## How the pressure controls the density of ZrHf (WC type)

Our question concerns ZrHf (WC type): what pressure brings its density to 10.458 g/cm³, give or take 0.030 g/cm³? To find out, we run PBEsol calculations in VASP 6.6.1. The calculations in this exercise can only be run at the following settings: 0, 1.5, 3, 4.5 and 6 GPa.

A first run at 0 GPa gives a value of 10.174 g/cm³.

Our current result is too low, and we know that pressure raises the density. This tells us which side of the range to search, and the next run, with 3 GPa, gives 10.452 g/cm³.

This meets the target of 10.458 g/cm³ within the tolerance, and the search is complete.